## A wanted formation energy among crystals that contain calcium: work so far

The question is which of 11 crystals that contain calcium has a formation energy of −0.9881 eV/atom, within 0.1000 eV/atom. I answer it by calculating the candidates one after another with PBEsol in GPAW. For each candidate, the mean nearest-neighbour distance from earlier calculations is listed below.

| candidate | structure | mean nearest-neighbour distance (Å) |
|---|---|---|
| CaLiGa2 | F-43m | 2.9136 |
| CaTaNO2 | P4/mmm | 2.1543 |
| BaCaZr2O6 | P4/mmm | 2.2235 |
| CaZr2SnO6 | P4/mmm | 2.2129 |
| SrCaTi2O6 | Pmm2 | 2.0207 |
| CaSnF4 | R-3m | 2.3782 |
| CaRh2Si2 | I4/mmm | 2.5293 |
| Ca3SeC | Pm-3m | 2.6481 |
| Ba3CaRu2O9 | P-3m1 | 2.1333 |
| Ca3ZnO4 | Pm-3m | 2.3326 |
| BaCaTi2O6 | P4/mmm | 2.1004 |

Earlier results for crystals that contain calcium indicate that the formation energy tends to be higher when the mean nearest-neighbour distance is larger, so I chose candidates with this in mind.

1. First I calculated SrCaTi2O6, and the formation energy is −3.2031 eV/atom.
2. The value is too low. So the next pick is CaRh2Si2, whose mean nearest-neighbour distance is larger, at 2.5293 Å. It gives −0.9945 eV/atom.

With this result, I have found the crystal I was looking for, after two runs.